GeSnPbC (P3m1): finding the right pressure for a target lattice parameter c

Task: tune the pressure until GeSnPbC (P3m1) has a lattice parameter c of 16.1648 Å, within 0.0200 Å. All runs are rev-vdW-DF2 in CP2K 2026.2. The available settings are limited to 0, 1, 2 and 4 GPa, and the answer must be sought among these.

At 0 GPa the first run comes out at 16.3675 Å. The value so far is too high. Since pressure usually shortens the lattice parameters, the next run uses 1 GPa, which gives 16.2611 Å. The linear estimate says about 1.9 GPa. We ran the nearest available setting, 2 GPa, and got 16.1713 Å. Close enough to 16.1648 Å, so we're done.